For AlGaAg2Se4 (I-4), the biaxial strain in the (001) plane giving a volume per atom of 24.643 Å³ within 0.020 Å³ is sought through PET-MAD-S 1.6 calculations in UPET 0.3.1. We considered exclusively the values -1.6, -0.8, 0, +0.8 and +1.6 %.

At 0 %, the initial calculation yields 24.733 Å³.
Physical reasoning sets the next step: stretching a crystal usually gives it more volume. As the value is too high, the search continues at -0.8 % and obtains 24.631 Å³.
This value is within the tolerance, and the search stops here after two runs.